To identify, among 13 crystals that contain lithium, a crystal with a minimum direct gap of 2.117 eV to within 0.100 eV, PBEsol+D3 calculations in GPAW are carried out for one candidate after another. Before these calculations, the structures were relaxed using PBE.

The mean atomic mass is already known for every candidate and is listed in the following table.

```
candidate	structure	mean atomic mass (u)
LiAlO2	P4_12_12	16.5
LiI	wurtzite	66.9
LiO	P6_3/mmc	11.5
LiBO2	I-42d	12.4
LiBeBi	P6_3/mmc	75.0
Li5AuCl6	R3	37.0
Li2O	antifluorite	10.0
LiC	Immm	9.5
LiBeAs	P6_3/mmc	30.3
LiSbO2	Pmma	40.2
LiAuTe	Fddd	110.5
LiBeSb	P6_3/mmc	45.9
LiBiO3	R-3c	52.8
```

The choice is guided by earlier results for crystals that contain lithium, in which the minimum direct gap is mostly smaller where the mean atomic mass is higher.

We begin with LiBeAs, which gives 2.330 eV.

This is too high, so a crystal with a higher mean atomic mass is taken next: Li5AuCl6, whose mean atomic mass is 37.0 u. It gives 2.598 eV.

With Li5AuCl6, the value has moved in the wrong direction, so factors other than the mean atomic mass must play a part. The search goes on. As the result exceeds the target, the next candidate should have a higher mean atomic mass. LiBeSb, with 45.9 u, yields 1.849 eV.

Joining the last two results by a straight line suggests a mean atomic mass near 42.7 u. Among those left, LiSbO2 (40.2 u) is the nearest and gives 2.082 eV.

At 2.082 eV, the result for LiSbO2 meets the target, and the search is complete after four runs.